We seek the strain along [0001] under uniaxial stress for which the mean nearest-neighbour distance of Si2Ge5Sn (P3m1) equals 2.431 Å within 0.001 Å. The calculations are done with PBEsol using VASP 6.6.1. The set of possible settings was limited to -1.5, -1, -0.5 and 0 %.

We begin at -0.5 %. The result is 2.441 Å.

The result so far is too high. It is known that stretching a crystal usually moves its atoms apart. The next run therefore uses -1 %. It gives 2.436 Å.

The last two runs suggest, on a straight line, a setting of about -1.50 %. The closest available choice is -1.5 %, which gives 2.431 Å.

This value meets the target of 2.431 Å within the tolerance. The search is complete.